The aim is to find the biaxial strain in the (0001) plane giving AlGa2N3 (P3m1) a band gap of 2.32 eV, accurate to 0.02 eV. Each run is a PBEsol+D3(BJ) calculation in GPAW 26.7.0. For the structures, we used geometries relaxed with PBEsol. We can run calculations at -1, 0, +1 and +2 % and at no other settings.

The search begins with a run at 0 %, giving 2.40 eV. Too high, then, and with one run there is no telling which direction helps. A run at -1 % follows and yields 2.46 eV. The linear estimate based on the last two results is about +1.3 %, so the next run is at +1 %, the nearest available setting. It gives 2.33 eV. That is within the tolerance, and the search is complete.